Screening of crystals of space group P3m1 for a target volume per atom

Among 14 crystals of space group P3m1, one with a volume per atom of 22.814 Å³, within 0.700 Å³, is to be found. Candidates are calculated one at a time with PBE in VASP 6.6.1. Known in advance for all candidates is the mean atomic mass, given in the following table.

| candidate | mean atomic mass (u) |
|---|---|
| Y3Sc2GaN6 | 42.53 |
| TiV4CN4 | 31.97 |
| Zn2CdHgSe4 | 94.96 |
| ZnInNiAs | 78.45 |
| CaFe6Bi2 | 88.12 |
| Ti3Al2W3C4 | 66.43 |
| EuSnAsN | 89.90 |
| HfNb3Mo2C3 | 76.13 |
| ZrCdSb2 | 111.79 |
| MgSiP2 | 28.58 |
| ScAl3B2N6 | 19.30 |
| Ga3AlN4 | 36.52 |
| Al3As2P | 43.63 |
| MgHgO2 | 64.22 |

Earlier results for crystals of space group P3m1 show that those with a higher mean atomic mass mostly have a larger volume per atom. This was used to guide the choice.

A first calculation, for ZnInNiAs, gives 18.134 Å³. The value lies below the target. A higher mean atomic mass is therefore sought, and EuSnAsN, at 89.90 u, gives 22.855 Å³. This crystal meets the target. The search was completed in two runs.